At what pressure does the mean nearest-neighbour distance of TaRuPb2O6 (P4/mmm) come to 2.112 Å, within 0.002 Å? I answered this with SevenNet-0 calculations in SevenNet. For this part of the report, the only settings that could be modelled were 0, 5, 10 and 15 GPa.

The search began with a run at 15 GPa, giving 2.105 Å.

It is known that pressure usually brings the atoms closer together. As the result up to this point was too low, this pointed towards 10 GPa, which gave 2.117 Å.

Although 2.112 Å falls between the results for the adjacent settings 10 GPa and 15 GPa, neither result is within the tolerance, so no suitable setting was found. The best available is 10 GPa, which gives 2.117 Å. A linear estimate between the two places the target at about 12.1 GPa.